Among 10 crystals that contain nitrogen, one is to be found whose minimum direct gap equals 4.7 eV within a tolerance of 0.2 eV. The candidates are calculated one after another, with mBEEF in VASP. The table below lists the volume per atom of the candidates, taken from earlier calculations.

| candidate | structure | volume per atom (Å³) |
|---|---|---|
| ScIn3N4 | P-43m | 15.444 |
| Al4SeCN2 | I-42m | 13.021 |
| LuScIn2N4 | P2/m | 12.555 |
| AlIn3N4 | P-43m | 14.159 |
| Ca2AuN | R3m | 20.886 |
| AlN | rock salt | 8.123 |
| ScAlIn2N4 | P2/m | 11.283 |
| ScGaIn2N4 | R3m | 11.547 |
| Al4CN2O | I-42m | 10.702 |
| ScAlIn2N4 | R3m | 11.222 |

The selection is guided by earlier results for crystals that contain nitrogen, in which a larger volume per atom mostly accompanies a smaller minimum direct gap.

A first calculation is made for AlN, giving 6.7 eV. As the result is too high, Al4SeCN2 is taken next, its volume per atom of 13.021 Å³ being larger. The calculation gives 1.0 eV. Drawing a straight line through the two most recent results places the target near a volume per atom of 9.842 Å³. The candidate closest to this is Al4CN2O (10.702 Å³), which yields 3.2 eV. On the basis of the results obtained and the rule used to guide the search, the required crystal is expected to have a volume per atom between 8.123 Å³ and 10.702 Å³. None of the candidates not yet calculated falls within this interval. The closest value found is that of Al4CN2O, 3.2 eV, and the search is therefore ended after three runs.